**The biaxial strain in the (0001) plane at which Si3C (P3m1) attains a prescribed mean nearest-neighbour distance**

Calculations with Tersoff, carried out in LAMMPS, are used to find the biaxial strain in the (0001) plane at which Si3C (P3m1) has a mean nearest-neighbour distance of 2.0044 Å, to within 0.0005 Å. At settings other than -1, -0.5, 0, +0.5 and +1 %, no runs could be done.

At 0 %, the first calculation yields 2.0032 Å.

It is known that stretching a crystal usually moves its atoms apart. With the current value too low, the search therefore moves to +0.5 %, where the result is 2.0057 Å. The target of 2.0044 Å falls between the results for 0 % and +0.5 %, two adjacent settings, and outside the tolerance of both. The result for 0 %, 2.0032 Å, is the closer. Connecting the two results by a straight line gives about +0.24 % as the point where the target is reached.